Among 14 crystals of three elements, the one with a band gap of 1.30 eV, within 0.10 eV, is sought. The band gap is calculated for one candidate at a time, with PBEsol in Quantum ESPRESSO 7.5. Earlier work provides formation energy for each candidate, as listed in the following table.

```json
[
  {"candidate": "Sc5Al3N8 (R-3m)", "formation energy (eV/atom)": -1.765},
  {"candidate": "Al8As5P3 (Amm2)", "formation energy (eV/atom)": -0.485},
  {"candidate": "Zr4HfSe10 (I4/m)", "formation energy (eV/atom)": -1.033},
  {"candidate": "NiPtMo (Imm2)", "formation energy (eV/atom)": -0.271},
  {"candidate": "InB2N3 (P3m1)", "formation energy (eV/atom)": -0.238},
  {"candidate": "TaRuP (half-Heusler)", "formation energy (eV/atom)": -0.544},
  {"candidate": "Rb4Br3Cl (Pm-3m)", "formation energy (eV/atom)": -1.894},
  {"candidate": "HfWN2 (Cm)", "formation energy (eV/atom)": -1.009},
  {"candidate": "AlCuPt (P3m1)", "formation energy (eV/atom)": -0.342},
  {"candidate": "SrSeO4 (F-43m)", "formation energy (eV/atom)": -1.443},
  {"candidate": "Y2In3Cd3 (P-6m2)", "formation energy (eV/atom)": -0.110},
  {"candidate": "SrAg2Se2 (P-3m1)", "formation energy (eV/atom)": -0.860},
  {"candidate": "ZnGeO3 (R-3)", "formation energy (eV/atom)": -1.658},
  {"candidate": "CrFeAs2 (Pmc2_1)", "formation energy (eV/atom)": -0.222}
]
```

Among crystals of three elements, a higher formation energy has mostly been found together with a smaller band gap. The choice of candidates is guided by this.

For InB2N3, taken first, a band gap of 0.51 eV is found. The value is too low. The next candidate, Al8As5P3, has a lower formation energy (-0.485 eV/atom). For it, 1.24 eV is obtained. This crystal is accordingly the one looked for, and no further crystals are examined.